### Search over pressure for a target Fermi velocity in MoP (WC type)

At which pressure does the Fermi velocity of MoP (WC type) come to 6.60 ×10⁵ m/s, within 0.02 ×10⁵ m/s? We answer this with WC runs in FLEUR. Before these calculations, another method, PBEsol, relaxes the crystal structures. We can run the calculations only at 0, 2, 4, 6 and 8 GPa.

First run at 2 GPa: 6.34 ×10⁵ m/s. Below target, direction unknown. Second run at 4 GPa: 6.43 ×10⁵ m/s. Drawing a straight line through the last two points puts the target near 7.8 GPa. At 8 GPa, the nearest option, we obtain 6.59 ×10⁵ m/s. Done after three runs: 8 GPa yields 6.59 ×10⁵ m/s, close enough to 6.60 ×10⁵ m/s.

Below, every run from this note appears in the order of execution.

```
pressure (GPa)  mean Fermi velocity (×10⁵ m/s)
2                                         6.34
4                                         6.43
8                                         6.59
```